The question is at which thickness of a film with (10-10) faces the electron affinity of HgTe (wurtzite) reaches 3.96 eV, within 0.03 eV. Calculations with HSE06 in VASP 6.6.1 answer it. Before these calculations, all structures were relaxed with PBEsol. Runs are available only at the following settings: 4, 8, 12 and 16 Å.

The search starts at 12 Å. The value there is 4.26 eV.

The value is too high. One run gives no direction. The second run, at 8 Å, yields 3.98 eV.

This lies within the tolerance, and the search ends.